Goal: find the pressure at which the lattice parameter a of BeTe (zinc blende) reaches 5.70 Å, within 0.01 Å. Calculations with LAK in VASP are used to answer this. Available settings for the runs: 0, 2, 4 and 6 GPa, and no others.

Run 1, at 0 GPa, comes out at 5.72 Å.

Because pressure usually shortens the lattice parameters, a value that is too high means stepping toward 4 GPa. Result: 5.60 Å.

With the target between the results at 0 GPa and 4 GPa, a point in between, 2 GPa, comes next, yielding 5.66 Å.

No setting meets the tolerance. 0 GPa and 2 GPa are neighbours and bracket 5.70 Å, yet both miss. The nearer one is 0 GPa, with 5.72 Å. Linear interpolation puts the target at roughly 0.7 GPa.